The question for Si2GeN4 (Pm) is at which pressure its density reaches 3.95 g/cm³, within 0.02 g/cm³. We answer it with GFN1-xTB calculations in tblite 0.8.0. The calculations can be done at 0, 5, 10 and 15 GPa and at no other settings.

A first run at 0 GPa yields 3.72 g/cm³.

Our current value was too low. Physics helps here: pressure raises the density. That fixes the side of the next setting, 5 GPa, and the run there gave 3.83 g/cm³.

Drawing a straight line through the last two results puts the target at roughly 10.5 GPa. The next run was therefore at 10 GPa, the nearest available setting, and gives 3.95 g/cm³.

This result is inside the tolerance, so the search is complete.